Ga2O3 (C2/m): reaching a target lattice parameter b by varying the share of Ga replaced by Al

Here I looked for the share of Ga replaced by Al that gives Ga2O3 (C2/m) a lattice parameter b of 2.9999 Å, allowing a deviation of 0.0090 Å. All runs used WC in SIESTA. Since the calculations can only be done at 0, 25, 50, 75 and 100 %, the question really comes down to which of these settings gets closest.

A first run at 50 % gives 3.0192 Å.

Too high so far. To see which way the value moves, a second run was made at 75 %, with the result 2.9755 Å.

The search ends without a match. The target of 2.9999 Å falls between the results for the neighbouring settings 50 % and 75 %, and both miss it by more than the tolerance. 50 % comes closest, with 3.0192 Å. Interpolating linearly, the target would be reached at roughly 61 %.